Target: maximum zone-centre phonon frequency without LO shift equal to 328.8 cm⁻¹ within 20.0 cm⁻¹, among 13 crystals of space group P3m1. Method r2SCAN+rVV10, code unnamed, one candidate per run. Each candidate already has a calculated bulk modulus from earlier work. These are the values:

```json
[
  {"candidate": "TiSnSeS3", "bulk modulus (GPa)": 37.2},
  {"candidate": "GaAlN2", "bulk modulus (GPa)": 207.2},
  {"candidate": "CdPbI4", "bulk modulus (GPa)": 16.4},
  {"candidate": "Zr2SeS3", "bulk modulus (GPa)": 36.6},
  {"candidate": "WMoSe2S2", "bulk modulus (GPa)": 54.8},
  {"candidate": "TiAsCl", "bulk modulus (GPa)": 32.4},
  {"candidate": "Mo4Te3Se4S", "bulk modulus (GPa)": 46.2},
  {"candidate": "Al3NiPt", "bulk modulus (GPa)": 157.2},
  {"candidate": "Cd2AsI", "bulk modulus (GPa)": 29.4},
  {"candidate": "YGaInN3", "bulk modulus (GPa)": 190.7},
  {"candidate": "Al4TeSe2S", "bulk modulus (GPa)": 30.1},
  {"candidate": "GaInSb2", "bulk modulus (GPa)": 49.3},
  {"candidate": "Ga3InTeSe3", "bulk modulus (GPa)": 29.2}
]
```

Previous results for crystals of space group P3m1 say that a higher bulk modulus mostly means a higher maximum zone-centre phonon frequency without LO shift, at least within this group. The search relies on that. The first run, for WMoSe2S2, gives 443.4 cm⁻¹. Too high, so next a crystal with a lower bulk modulus: CdPbI4 (16.4 GPa), which gives 139.3 cm⁻¹. A straight line through the last two results puts the target at a bulk modulus of about 40.3 GPa. The closest remaining candidate is TiSnSeS3 (37.2 GPa), which gives 370.4 cm⁻¹. From a straight-line estimate the target should lie at a bulk modulus of about 33.5 GPa. Next is TiAsCl (32.4 GPa), giving 328.1 cm⁻¹. That is close enough to 328.8 cm⁻¹ to be within the tolerance, so this crystal is the one sought.